**Finding the biaxial strain in the (001) plane that gives ZrTiGe2O8 (P2) a wanted mean nearest-neighbour distance**

At which biaxial strain in the (001) plane does the mean nearest-neighbour distance of ZrTiGe2O8 (P2) reach 1.8394 Å, within 0.0030 Å? We answer this with rigid-ion Morse calculations in LAMMPS. Keep in mind that runs can be done at -1.5, -0.75, 0, +0.75 and +1.5 % and nowhere in between.

Start with +1.5 %: the result is 1.8900 Å. The value is too high. Since stretching a crystal usually moves its atoms apart, the next setting to try is +0.75 %, which gives 1.8765 Å. A linear estimate from the last two runs points to about −1.31 %, so we run at −1.5 %, the closest setting, and get 1.8390 Å. That is close enough to 1.8394 Å, so we stop.